**Search over share of Co replaced by In for a chosen density of LiCoO2 (R-3m)**

Calculations with r2SCAN in the unnamed code were used to find at which share of Co replaced by In the density of LiCoO2 (R-3m) came to 5.11 g/cm³, within 0.04 g/cm³. The runs were restricted to the following settings: 0, 33.3, 66.7 and 100 %.

At 100 %, the starting point, the result was 5.86 g/cm³. At the outermost setting, the first run had returned a value above the target. The search continued on the one remaining side with 66.7 %, which gave 5.62 g/cm³. The last step had gone the right way but not far enough, so the next run was made further on, at 0 %. It gave 5.12 g/cm³. This lay within the tolerance, and no further settings were tried.